### TiTaAl2 (Pmmm): the pressure required for a given maximum zone-centre phonon frequency without LO shift

What pressure brings the maximum zone-centre phonon frequency without LO shift of TiTaAl2 (Pmmm) to 332 cm⁻¹, within 1 cm⁻¹? This was settled by calculations with PBEsol, using VASP 6.6.1. Calculations are restricted to the settings 0, 1.5, 3 and 6 GPa, and no others can be run.

A first run was made at 0 GPa and gave 322 cm⁻¹. Since the first run already used an extreme setting and its value came out too low, the search could only continue in one direction. The next run was made at 3 GPa, which gave 332 cm⁻¹. The tolerance is met by this value, so the search was concluded.